We sought the pressure at which the lattice parameter c of Pb2SeS (P4/mmm) reaches 6.0198 Å, within 0.0070 Å, using PBE calculations in ABINIT 10.8.3. The accessible settings are restricted to 0, 1, 2, 3 and 4 GPa.

A first calculation at 1 GPa yielded 6.0777 Å. So far the result is too high. It is known that pressure usually shortens the lattice parameters. The search therefore moves to 3 GPa. There the value is 6.0079 Å. Since the results at 1 GPa and 3 GPa bracket the target, we next ran at 2 GPa, which lies between them, and obtained 6.0417 Å. No available setting meets the tolerance. The results for 2 GPa and 3 GPa, two adjacent settings, lie on either side of 6.0198 Å. The better of these is 3 GPa, giving 6.0079 Å. Interpolating linearly between them, the target would be reached at about 2.6 GPa.